Which of 8 crystals of space group C222 has a transverse speed of sound of 1.93 km/s, within 0.10 km/s? To find out, we calculate the transverse speed of sound of one candidate after another with PET-OMat-S in UPET.

The table below gives the volume per atom of the candidates, as obtained in earlier calculations.

| candidate | volume per atom (Å³) |
|---|---|
| WMo2Si6 | 13.6 |
| CoNiSn8 | 23.1 |
| CuPdSn8 | 25.0 |
| Zr2CrSi6 | 15.1 |
| Zr3TaSi8 | 16.1 |
| Hf8C5N | 14.1 |
| V2Zn5In | 15.9 |
| Co2NiCu2Ru3 | 12.2 |

Since earlier results for crystals of space group C222 show that a larger volume per atom mostly goes with a lower transverse speed of sound, the volume per atom serves as a guide in this search.

We start with Hf8C5N, which gives 3.13 km/s. This is too high, so a crystal with a larger volume per atom is next: Zr3TaSi8, whose volume per atom is 16.1 Å³. It gives 4.07 km/s. The result for Zr3TaSi8 moved away from the target, against the rule of thumb. The volume per atom is evidently not all that counts, and the search continues. Since the value is too high, the next candidate is CuPdSn8, with a larger volume per atom of 25.0 Å³. Its result is 1.44 km/s. Following a straight line through the last two results, the target should lie near a volume per atom of 23.3 Å³. The closest remaining candidate, CoNiSn8 at 23.1 Å³, gives 1.95 km/s. This is the crystal that was looked for, so the search ends here.